# Share of Ga replaced by In required for a chosen volume per atom in Ga6Sb5As (Cm)

The aim is to find the share of Ga replaced by In at which Ga6Sb5As (Cm) has a volume per atom of 30.782 Å³ to within 0.300 Å³, using r2SCAN in VASP. Calculations can only be run at the following settings: 0, 16.7, 50, 83.3 and 100 %.

The run at 100 % comes out at 34.086 Å³. Starting from an extreme setting gave a value above the target. That leaves only the settings on one side, and 50 % comes next, at 30.846 Å³. This is close enough to 30.782 Å³, and the search ends after two runs.